We seek, among 11 sheets that contain oxygen, one with an electron affinity of 5.4 eV (tolerance 0.1 eV). Candidates are calculated one by one with LDA in Quantum ESPRESSO. All structures were first relaxed using rev-vdW-DF2.

For reference, earlier calculations provide the band gap of every candidate:

```
candidate          form  band gap (eV)
MoO3       single layer          1.625
PbO        single layer          2.570
PdSeO3         2 layers          0.974
WBr2O2         2 layers          0.543
SnO        single layer          2.941
GePbO2         2 layers          1.903
PbHClO         2 layers          2.784
ZnPtO2         3 layers          0.655
GeSnO2     single layer          1.702
SnPbO2         4 layers          0.859
CrBrO          2 layers          0.176
```

For sheets that contain oxygen, earlier results show the electron affinity is mostly smaller where the band gap is larger. That points the way. Candidate 1 is PbO, with an electron affinity of 2.3 eV. The value is too low. Moving to a smaller band gap, ZnPtO2 (0.655 eV) gives 5.3 eV. We have found the crystal matching 5.4 eV, after two runs.